I tried to identify which of 10 crystals that contain scandium has a mean nearest-neighbour distance matching 1.9380 Å within 0.0090 Å. For this I ran SevenNet-l3i5 calculations in SevenNet, one candidate at a time. The candidates and their known mean atomic mass are given in the following table.

| candidate | mean atomic mass (u) |
|---|---|
| KScZr2O6 (Amm2) | 36.25 |
| LaYSc2O6 (Cm) | 41.37 |
| ScAl3Ga4O12 (R3) | 29.84 |
| La3ScGe3 (P-6m2) | 97.08 |
| Sr4ScNbO8 (C2/m) | 44.02 |
| ScNbO4 (P2_1) | 33.64 |
| ScAlGa2O6 (R3) | 30.74 |
| La2ScGaO6 (Fm-3m) | 48.85 |
| Sc2AlGa3N6 (P2/m) | 34.18 |
| MgScGa3CdO8 (R3m) | 37.06 |

Earlier results for crystals that contain scandium show that those with a higher mean atomic mass mostly have a larger mean nearest-neighbour distance. I used this to guide my choice.

I began the search with ScNbO4 and obtained 2.0320 Å.

The value was too high. I therefore picked ScAl3Ga4O12, with a lower mean atomic mass of 29.84 u, and got 1.9193 Å.

The value was too low. I therefore picked ScAlGa2O6, with a higher mean atomic mass of 30.74 u, and got 1.9417 Å.

That meets the target of 1.9380 Å within the tolerance, so this is the crystal I wanted, found after three runs.